# SiC (zinc blende): volume per atom as controlled by share of Si replaced by Mo

Target: a volume per atom of 12.988 Å³ ± 0.100 Å³ for SiC (zinc blende). The setting varied is share of Si replaced by Mo, and each run is a PBE calculation in SIESTA. The available settings are limited to 0, 25, 50, 75 and 100 %.

Run 1 is at 50 % and gives 11.995 Å³. The value is below the target. With only one point the direction is unclear, so 100 % is tried next, giving 12.932 Å³. The result falls within the tolerance, which completes the search.